Among 8 crystals of four elements, I looked for one with a mean nearest-neighbour distance of 2.5511 Å to within 0.0200 Å, running PET-OMAD-S in UPET on one candidate after the other. Every candidate has a known mean atomic mass, shown in the following table.

| candidate | structure | mean atomic mass (u) |
|---|---|---|
| Ge2SnSe2S | P3m1 | 75.66 |
| Ag3Ir3W4Mo2 | Pm | 152.29 |
| NiPdPtRu | Pmmm | 115.32 |
| ScTaCdAs | Pmmn | 103.31 |
| Zr2HfTi2N5 | R3m | 52.67 |
| Al2Ga2As3P | Pm | 56.14 |
| Cs2AuPBr6 | P4/mmm | 97.32 |
| MgSn2Pb3Te6 | C2/m | 137.41 |

For crystals of four elements, earlier results link a higher mean atomic mass to a larger mean nearest-neighbour distance in most cases. This is used to pick the next candidate.

For Cs2AuPBr6, the first candidate, the result is 2.8086 Å. The last result lies above the target. Going to a lower mean atomic mass, the choice is Al2Ga2As3P with 56.14 u, giving 2.4097 Å. A straight line through the last two results puts the target at a mean atomic mass of about 70.74 u. Of the remaining candidates, Ge2SnSe2S comes closest with 75.66 u, and it gives 2.6904 Å. After three runs, the search ends without a match. Going by the results so far and the rule that guided the search, the crystal we want should have a mean atomic mass between 56.14 u and 75.66 u, but none of the untried candidates falls in that window. The closest result was that of Ge2SnSe2S, at 2.6904 Å.